Finding the strain along [1-100] under uniaxial stress that gives NbN (WC type) its target maximum zone-centre phonon frequency without LO shift

This search fixes the strain along [1-100] under uniaxial stress for which NbN (WC type) reaches a maximum zone-centre phonon frequency without LO shift of 513.2 cm⁻¹, give or take 0.6 cm⁻¹. Calculations: PET-MAD-S 1.6, UPET. The only settings we can calculate are 0, +1, +2 and +3 %.

Starting point 0 %. Result: 510.0 cm⁻¹.

The first run uses a setting at the edge of the range and falls short. With settings left on one side only, the search moves to +1 %, which yields 513.5 cm⁻¹.

This meets the target of 513.2 cm⁻¹, so no further runs are needed.